Goal: the strain along [0001] under uniaxial stress where Zn (hcp)'s transverse strain comes to -0.09 %, within 0.03 %. Calculations are done with PBE+D3(BJ) in CP2K 2026.2. Runs are possible only at -2, -1, +1 and +2 %.

At +2 %, the first run gives -0.15 %.

The value so far is too low. We know that a crystal that is stretched in one direction usually shrinks across it. So the next setting is +1 %. It gives -0.07 %.

This is within the tolerance of the target value. We stop here after two runs.